Which share of Si replaced by Sn gives Si3N4 (P6_3/m) a lattice parameter a of 7.626 Å, within 0.060 Å? Runs with MS2 in VASP settle the question. Calculations are available only at the following settings: 0, 16.7, 83.3 and 100 %.

The search begins at 83.3 %, with a result of 8.513 Å. The value is too high. With only one run the direction is unknown, so a second run follows at 100 %, giving 8.843 Å. The last two runs, joined by a straight line, meet the target at about 38 %. The run at 16.7 %, the nearest available, gives 7.760 Å. A straight line through the two latest runs gives about 6 %. Rounded to the nearest setting, 0 %, the run yields 7.601 Å. With this value inside the tolerance, the search is complete after four runs.